We look for the share of Zr replaced by Ta at which ZrC (rock salt) has a longitudinal speed of sound of 7.03 km/s. A deviation of up to 0.06 km/s is accepted. Each run is a PBEsol calculation with VASP. Only the settings 0, 25, 50 and 75 % are available for runs.

Starting point: 25 %. This gives 7.78 km/s. Too high so far. We do not yet know which way to move, so we test 75 %. This gives 7.04 km/s. This matches 7.03 km/s within the tolerance. No further runs are needed.